This section searches 15 crystals of three elements for one with an elastic constant C12 of 91.3 GPa, within 4.0 GPa, calculating one candidate at a time with PBEsol in VASP. Earlier calculations give the following values of volume per atom for the candidates.

```json
[
  {"candidate": "Zn3SeS2", "structure": "I-4m2", "volume per atom (Å³)": 20.25},
  {"candidate": "Al5InP6", "structure": "P31m", "volume per atom (Å³)": 21.18},
  {"candidate": "HfSO", "structure": "P2_13", "volume per atom (Å³)": 14.87},
  {"candidate": "NbSi2C3", "structure": "P3m1", "volume per atom (Å³)": 11.56},
  {"candidate": "SiGe2C", "structure": "P-4m2", "volume per atom (Å³)": 16.28},
  {"candidate": "SrMoO3", "structure": "cubic perovskite", "volume per atom (Å³)": 12.37},
  {"candidate": "LiHgC12", "structure": "P6/mmm", "volume per atom (Å³)": 11.99},
  {"candidate": "LiAlF4", "structure": "P-43m", "volume per atom (Å³)": 11.80},
  {"candidate": "GaCo3N", "structure": "Pm-3m", "volume per atom (Å³)": 10.10},
  {"candidate": "Sr6ZrO8", "structure": "Fm-3m", "volume per atom (Å³)": 17.14},
  {"candidate": "In5SbAs4", "structure": "I-4m2", "volume per atom (Å³)": 29.48},
  {"candidate": "CaMg2As2", "structure": "P-3m1", "volume per atom (Å³)": 22.95},
  {"candidate": "Pt2WMo", "structure": "P4/mmm", "volume per atom (Å³)": 15.02},
  {"candidate": "HgCdSe2", "structure": "P-4m2", "volume per atom (Å³)": 28.63},
  {"candidate": "Al4SbP3", "structure": "R3m", "volume per atom (Å³)": 22.51}
]
```

Among crystals of three elements, a larger volume per atom has mostly gone with a lower elastic constant C12 in earlier results, and the search uses this as a guide.

First comes HfSO, whose elastic constant C12 comes out as 115.1 GPa.

With the value above the target, Zn3SeS2 is tried next for its larger volume per atom of 20.25 Å³. The result is 35.3 GPa.

From a linear estimate through the last two results, the target lies near a volume per atom of 16.47 Å³. The closest remaining candidate is SiGe2C, at 16.28 Å³, which gives 50.7 GPa.

For Pt2WMo, chosen for its smaller volume per atom of 15.02 Å³ after a result that was too low, the calculation gives 97.4 GPa.

In total, four runs were made. The results of those runs and the rule used to choose candidates suggest that the wanted crystal should have a volume per atom from 15.02 Å³ to 16.28 Å³. No candidate left untried lies in that range. The closest result was 97.4 GPa, for Pt2WMo.